We seek, among 9 crystals of three elements, one whose shear modulus is 19.3 GPa within 1.0 GPa, calculating the shear modulus of one candidate at a time with BEEF-vdW in VASP. For each candidate, the volume per atom is already available from earlier calculations:

```
candidate          volume per atom (Å³)
AlAgTe2 (I-42d)                    32.2
Pt4SeS3 (Pm-3m)                    17.1
Y3ScO (Pm-3m)                      23.2
Pt4Se3S (Pm-3m)                    18.4
TlAgS2 (I-42d)                     27.3
HfSiS4 (I4_1/amd)                  21.1
ScAuO2 (R-3m)                      14.4
NaBeBi (P6_3/mmc)                  25.5
TlCuS2 (P-4m2)                     23.7
```

In earlier results for crystals of three elements, the shear modulus is mostly lower where the volume per atom is larger. This is used to select among the candidates. For Y3ScO, the first candidate, the shear modulus is 23.9 GPa. Since the last result is too high, the next candidate has a larger volume per atom: NaBeBi, at 25.5 Å³, giving 19.5 GPa. The result matches the target 19.3 GPa, so this is the crystal looked for. The search stops after two runs.